Among 13 crystals of space group P6/mmm, a crystal with a longitudinal speed of sound of 6.432 km/s (tolerance 0.100 km/s) was sought. Each candidate was calculated in turn with SevenNet-l3i5 in SevenNet 0.13.0.

Earlier calculations had given the following values of volume per atom for the candidates.

| candidate | volume per atom (Å³) |
|---|---|
| TiCo6Si6 | 11.765 |
| InNi3Sn2 | 17.561 |
| HfB2 | 9.968 |
| Ti | 17.015 |
| SrHfCu10 | 14.831 |
| ZrRu3B2 | 12.811 |
| ZrRh3B2 | 12.863 |
| ZrIr3B2 | 13.208 |
| LaFe3Si2 | 14.698 |
| TiAl6Co6 | 12.751 |
| Ni3AuSn2 | 17.239 |
| FePdSn2 | 19.876 |
| LaCo3Si2 | 14.595 |

The choice was guided by earlier results for crystals of space group P6/mmm, among which a larger volume per atom mostly went with a lower longitudinal speed of sound.

1. The initial candidate, ZrRh3B2, yielded a longitudinal speed of sound of 5.939 km/s.
2. Since the value fell short of the target, TiCo6Si6 was chosen for its smaller volume per atom of 11.765 Å³. The result was 7.305 km/s.
3. A straight-line estimate through the two latest results pointed to a volume per atom near 12.467 Å³. Among the candidates left, TiAl6Co6 (12.751 Å³) was closest. Its result was 6.777 km/s.
4. Too high. The next candidate, ZrRu3B2, had a larger volume per atom (12.811 Å³) and gave 6.397 km/s.

This crystal fulfilled the target, 6.432 km/s, and the search ended after four runs.